The aim was to find the share of Cu replaced by Ag for which the lattice parameter b of NiCu2 (I4/mmm) equals 3.8620 Å within 0.0200 Å. All runs used PBEsol in GPAW 26.7.0. Calculations are available only at the following settings: 0, 25, 50, 75 and 100 %.

At 75 %, the calculation gives 3.8213 Å. This is too low, and since the direction of change is not yet known, a second run was made at 50 %. It gives 3.7483 Å.

A straight line through the last two runs reaches the target at about 89 %. The nearest available setting, 100 %, gives 3.9174 Å. Neither 75 % nor 100 %, although adjacent and bracketing the target of 3.8620 Å, yields a result within the tolerance. The closest is obtained with 75 %, at 3.8213 Å. A linear estimate between the two results gives about 86 % for the point at which the target would be met.